Goal: among 8 crystals that contain magnesium, find one with a longitudinal speed of sound of 4.8 km/s within 0.1 km/s. The longitudinal speed of sound is computed with r2SCAN+D4 in VASP for one candidate after another.

I start from the mean atomic mass, which is available for all candidates:

```
candidate      structure  mean atomic mass (u)
MgSe         zinc blende                  51.6
MgS          zinc blende                  28.2
MgHgTe2             P3m1                 120.0
MgTe         zinc blende                  76.0
MgCdHg2Te3S           Pm                 119.1
Mg4Te3Se            P3m1                  69.9
MgO          zinc blende                  20.2
MgHgSe2             P3m1                  95.7
```

Earlier results for crystals that contain magnesium show that those with a higher mean atomic mass mostly have a lower longitudinal speed of sound. This relation guides the choice among the candidates. The first candidate is MgS, with a longitudinal speed of sound of 6.6 km/s. The value lies above the target, which points to a higher mean atomic mass. The next candidate is Mg4Te3Se, with 69.9 u, and it yields 4.0 km/s. A linear estimate from the last two results points to a mean atomic mass near 57.1 u. The closest remaining crystal is MgSe, at 51.6 u, which gives 4.8 km/s. This is the crystal I was looking for, so the search ends here.